The task is to bring the volume per atom of SrO (rock salt) to 16.93 Å³, within 0.02 Å³, by changing the biaxial strain in the (111) plane. Each run is a rigid-ion Morse calculation in LAMMPS. The choice is limited to -1, -0.5, 0, +0.5 and +1 %. A run at a setting in between is not possible.

The first run, at 0 %, gives 17.03 Å³. The last run gives a value that is too high. The next setting follows from the fact that stretching a crystal usually gives it more volume. It is −0.5 %, and it gives 16.94 Å³. The value matches 16.93 Å³ within the tolerance, and no further run is needed.